## Search over strain along [100] under uniaxial stress for a given volume per atom in InAlN2 (Cm)

LDA calculations in GPAW are used to find at which strain along [100] under uniaxial stress the volume per atom of InAlN2 (Cm) equals 12.376 Å³, within 0.020 Å³. The accessible settings are limited to -3, -1.5, 0, +1.5 and +3 %, and no intermediate values can be run.

A first run at 0 % yields 12.454 Å³.

At this stage the value is too high. Given that stretching a crystal usually gives it more volume, -3 % is the setting to try next, and it gives 12.292 Å³.

Using a straight line through the last two runs, the estimate is about -1.4 %. The nearest setting, -1.5 %, yields 12.375 Å³.

Here the result falls within the tolerance, which concludes the search.